The aim here is to find at which biaxial strain in its plane the electron affinity of ZrHfS4 (single layer) comes to 5.20 eV, within 0.01 eV. I answer this with PBE calculations in CP2K. Calculations can be carried out only at the following settings: 0, +1.5, +3 and +6 %.

The first run, at 0 %, gave 5.41 eV. Starting from an extreme setting gave a value that was too high. With every remaining setting on one side, +3 % was tried next, and the result was 5.30 eV. A straight line through the last two runs reaches the target at about +5.7 %. The nearest available setting is +6 %, which gave 5.20 eV. The result agrees with the target within the tolerance, and the search was complete after three runs.

All runs described above are collected below in the order in which they were made.

```
strain (%)  electron affinity (eV)
0                             5.41
3                             5.30
6                             5.20
```